Calculations with PBEsol, carried out in Quantum ESPRESSO 7.5, are used to find the strain along [001] under uniaxial stress at which ZrHf3O8 (Amm2) has a minimum direct gap of 4.543 eV, to within 0.007 eV. At settings other than -2, -1, 0, +1 and +2 %, no runs could be done.

The calculation at 0 % serves as a starting point and gives 4.505 eV. The result falls short of the target, and one run alone does not show which way the setting should change. A second run at −1 % gives 4.394 eV.

The result moved away from the target. A run on the other side, at +2 %, yields 4.540 eV. With this value the tolerance is met, and the search is complete.

All runs of this section are collected in the following table in chronological order.

```json
[
  {"strain (%)": 0, "minimum direct gap (eV)": 4.505},
  {"strain (%)": -1, "minimum direct gap (eV)": 4.394},
  {"strain (%)": 2, "minimum direct gap (eV)": 4.540}
]
```